Setting the strain along [11-20] under uniaxial stress to reach a chosen density in YAuO2 (P6_3/mmc)

This section looks at the density of YAuO2 (P6_3/mmc). We look for the strain along [11-20] under uniaxial stress where it equals 8.177 g/cm³, within 0.010 g/cm³. All runs use SCAN in VASP 6.6.1. Only the following settings are possible for the runs: -3, -1.5, 0, +1.5 and +3 %.

The first result, at 0 %, is 8.051 g/cm³. The value so far is too low. We know that stretching a crystal usually lowers its density. So the next run used -3 %. It gave 8.176 g/cm³. This result is within the tolerance. The search took two runs in total.